Target: a band gap of 1.43 eV for SnO (Cmce), within 0.02 eV. Setting: pressure. Method: r2SCAN+D3(BJ) in VASP. Calculations are available only at 0, 2, 4 and 6 GPa.

At 0 GPa, the result is 1.64 eV.

The search began at an end of the available settings. That result exceeds the target. The next candidate is 2 GPa, on the only side left. It yields 1.43 eV.

With 1.43 eV at 2 GPa, the target of 1.43 eV is met after two runs.